Using PBEsol in the unnamed plane-wave code, we calculate the elastic constant C12 of 12 crystals that contain lead one by one until a value of 63 GPa, within 2 GPa, turns up.

We start from the volume per atom of each candidate, known from earlier calculations:

```
candidate  structure  volume per atom (Å³)
TaFePb2O6     P4/mmm                  12.5
Si11Pb          P3m1                  21.3
Au2Pb       I4_1/amd                  21.0
Mn3Ge2Pb      P6/mmm                  15.8
ZnCu2PbS4      I-42m                  20.2
Hf2SnPbO6     P4/mmm                  13.9
TiRuPb2O6     P4/mmm                  12.0
La2ZrPbO6        R-3                  16.1
Ba2ZrPbO6      Fm-3m                  15.1
CdPbSe2       P4/mmm                  25.4
ZnPbP2         I-42d                  23.5
LiRePb2O6      Fm-3m                  12.2
```

For crystals that contain lead, earlier results show that the elastic constant C12 is mostly lower where the volume per atom is larger. We let this guide the search. First up is ZnPbP2, which gives 50 GPa. Because the result is too low, Si11Pb is calculated next. Its volume per atom of 21.3 Å³ is smaller, and it yields 54 GPa. A straight line through the last two results puts the target at a volume per atom of about 16.4 Å³. Of the remaining candidates, La2ZrPbO6 comes closest, with 16.1 Å³, and gives 108 GPa. Drawing a straight line through the two latest results gives a volume per atom of about 20.4 Å³. We take ZnCu2PbS4, at 20.2 Å³ the closest of those left, and get 62 GPa. That matches the target within the tolerance. This crystal is the one we were looking for.